## Tuning the uniaxial stress of Ga3AlN4 (P-43m) by adjusting the strain along [111] under uniaxial stress

For Ga3AlN4 (P-43m), the aim is a uniaxial stress of -1.781 GPa within 0.400 GPa. The strain along [111] under uniaxial stress is varied, and each setting is calculated with PBE in VASP. The available settings for this search are -1, -0.5, +0.5 and +1 %, so the answer has to be taken from these alone.

The first run, at +1 %, gives 3.515 GPa. With the value too high, the choice of the next setting follows from the fact that more stretching needs more tensile stress. Accordingly, -0.5 % is tried next, and it yields -1.779 GPa. Since this matches the target of -1.781 GPa within the tolerance, no further runs are needed.